The target is a density of 15.909 g/cm³ for WN (WC type), within 0.040 g/cm³, and the setting to find is the biaxial strain in the (0001) plane. The runs used WC in Quantum ESPRESSO. We can only run the calculations at 0, +1, +2 and +3 %.

I started at +1 %, which gives 15.982 g/cm³.

The value so far is too high. Since stretching a crystal usually lowers its density, the next run was +2 %, which gave 15.790 g/cm³. The search ends without a setting inside the tolerance. +1 % and +2 % are neighbours, and 15.909 g/cm³ falls between their results, yet both miss it. +1 % comes closest with 15.982 g/cm³. Interpolating linearly between the two gives about +1.4 % for 15.909 g/cm³.